We want to find the biaxial strain in the (0001) plane at which Li3Al2 (R-3m) has a density of 1.52 g/cm³, allowing a tolerance of 0.01 g/cm³. The calculations use PBEsol in GPAW. The available settings for this search are 0, +1, +2 and +3 %, so the answer has to be taken from these alone.

We begin at 0 %, which yields 1.55 g/cm³. Because stretching a crystal usually lowers its density, a result that is too high tells us which side of the range to try next. We therefore choose +2 % and obtain 1.49 g/cm³.

A straight line through the last two runs reaches the target at about +1.0 %. The nearest available setting is +1 %, which gives 1.52 g/cm³. The search is therefore complete after three runs.

All runs discussed so far are summarized in the following table, listed in the sequence in which they were carried out.

```
strain (%),density (g/cm³)
0,1.55
2,1.49
1,1.52
```